Our goal was a lattice parameter b of 6.019 Å, within 0.010 Å, for AuPd5Sn2 (Amm2). The question was which pressure gave this, and we found out by calculation with SevenNet-0 in SevenNet 0.13.0. We could only run calculations at 0, 4, 8 and 12 GPa, so we limited the search to these settings.

We began with a run at 4 GPa, which gave 5.894 Å.

At this point the value was too low. We knew that pressure usually shortens the lattice parameters, so we chose 0 GPa as the next setting, on the side that this pointed to. It gave 6.013 Å.

The value lay within the tolerance, and the search was complete after two runs.